Our target is a band gap of 0.884 eV for ScAlIn2N4 (P2/m), within 0.020 eV. We vary the biaxial strain in the (001) plane and calculate each setting with PBE in the unnamed plane-wave code. We restrict the search to -2, -1, 0, +1 and +2 %, since the setup allows runs at these settings only.

We start at 0 % and get 0.756 eV. We are below the target, but one result cannot show the direction. A second run at +1 % gives 0.677 eV. A linear estimate from the last two runs puts the target near −1.6 %. We run the nearest available setting, −2 %, and get 0.889 eV. This is within the tolerance, so the search ends.

The following table collects every run from the steps above in the order we carried them out.

| strain (%) | band gap (eV) |
|---|---|
| 0 | 0.756 |
| 1 | 0.677 |
| −2 | 0.889 |